The thickness of a film with (110) faces is to be found at which ScNiSb (half-Heusler) has a mean nearest-neighbour distance of 2.531 Å, within 0.002 Å. Calculations are done with PBEsol in the unnamed plane-wave code. Calculations are possible at 6.4, 10.7, 14.9 and 19.2 Å and at no other setting.

At 14.9 Å, the first result is 2.554 Å. Too high. Since one run does not show which way to go, 19.2 Å is tried next and gives 2.566 Å.

The last step went the wrong way. On the other side, 10.7 Å gives 2.536 Å. Not far enough yet. Continuing in the same direction, the run at 6.4 Å gives 2.531 Å. This is close enough to the target. The search was completed in four runs.